Finding a crystal with a given minimum direct gap among crystals of space group I-4 that contain oxygen

The task: find one of 12 crystals of space group I-4 that contain oxygen whose minimum direct gap is 1.8 eV, within 0.2 eV. We calculate candidates one by one with mBJ in VASP 6.6.1. We take the structures as relaxed with PBEsol. The mean atomic mass of every candidate is already known. The table lists it.

| candidate | mean atomic mass (u) |
|---|---|
| ScNO4 | 20.49 |
| AlNO4 | 17.50 |
| ZrHfTiGeO8 | 43.18 |
| YNbSi2O8 | 30.50 |
| LiLaTe2O8 | 44.09 |
| BAsO4 | 24.95 |
| ZrHfGe2O8 | 45.25 |
| LaScNb2O8 | 41.47 |
| LiLaMo2O8 | 38.81 |
| GaNO4 | 24.62 |
| NaAuRe2O8 | 60.03 |
| HfGe2SnO8 | 47.54 |

For crystals of space group I-4 that contain oxygen, earlier results link the two properties: when the mean atomic mass is higher, the minimum direct gap is mostly smaller. We choose candidates with this in mind.

We start with LiLaMo2O8. The result is 4.1 eV. Too high. NaAuRe2O8 has a higher mean atomic mass, 60.03 u. Its result is 1.8 eV. This is the crystal we are looking for, so the search ends.